Which of 9 films with (11-20) faces reaches a surface energy of 1.67 J/m² within 0.06 J/m²? We answer this by calculating each candidate in turn with PBE in the unnamed code.

Each candidate already has a calculated mean nearest-neighbour distance, shown in the table.

| candidate | crystal structure | film | mean nearest-neighbour distance (Å) |
|---|---|---|---|
| Cs4PBr(11-20) | R-3m | 6.2 Å | 3.41 |
| Al5As3P2(11-20) | R3m | 6.0 Å | 2.41 |
| Ti3NbAl2C2(11-20) | P3m1 | 4.6 Å | 2.22 |
| Al2Ga2SbAs3(11-20) | R3m | 10.4 Å | 2.49 |
| InCuO2(11-20) | R-3m | 5.0 Å | 1.90 |
| NiAs(11-20) | NiAs type | 7.3 Å | 2.35 |
| AlInAs2(11-20) | R3m | 6.3 Å | 2.51 |
| CoCu(11-20) | WC type | 6.2 Å | 2.39 |
| Mg3HgSeS3(11-20) | P3m1 | 6.2 Å | 2.44 |

Earlier work on films with (11-20) faces shows the surface energy mostly falling as the mean nearest-neighbour distance rises, so candidates with a larger mean nearest-neighbour distance are expected to have a lower surface energy. For CoCu(11-20), the first candidate, we obtain a surface energy of 1.94 J/m². Since the value lies above the target, we choose a larger mean nearest-neighbour distance and calculate AlInAs2(11-20) (2.51 Å), which gives 0.57 J/m². A linear estimate from the last two results suggests a mean nearest-neighbour distance of about 2.41 Å. Among those left, Al5As3P2(11-20) is closest with 2.41 Å. Its result is 0.81 J/m². The search rule, applied to the results so far, puts the mean nearest-neighbour distance of the wanted crystal between 2.39 Å and 2.41 Å. No remaining candidate has a mean nearest-neighbour distance in that window, so the screening stops here. The nearest value comes from CoCu(11-20), with 1.94 J/m².